The task is to pick, from 15 crystals of space group R3c, one with a minimum direct gap of 3.64 eV, allowing 0.10 eV either way. The minimum direct gap of each candidate is calculated with PBE in GPAW 26.7.0, one at a time.

We begin with what earlier calculations tell us: the volume per atom of every candidate, shown in the table below.

```
candidate  volume per atom (Å³)
KHgBr3                   34.386
AlBiSe3                  25.808
LiBiO3                   12.118
ScAlO3                   10.083
ScBiO3                   14.088
ZnGeO3                    9.937
ZrMnO3                   12.282
ZrFeO3                   11.806
CdTiO3                   11.720
LiNbO3                   10.899
AlGaS3                   18.183
TiMnO3                   10.901
LiNbS3                   19.621
ZnSiS3                   17.328
AlGaO3                    9.516
```

A useful guide here comes from earlier results for crystals of space group R3c. In these, a larger volume per atom is mostly found together with a smaller minimum direct gap, and we chose candidates accordingly. We start with KHgBr3. Its minimum direct gap is 0.48 eV. That lies below the target, so we move to AlGaS3, which has a smaller volume per atom of 18.183 Å³. The calculation gives 1.52 eV. This is too low, so we next take a crystal with a smaller volume per atom: AlGaO3, whose volume per atom is 9.516 Å³. It gives 3.57 eV. This crystal is therefore the one we set out to find, with 3.64 eV as the target, and no further candidates needed checking.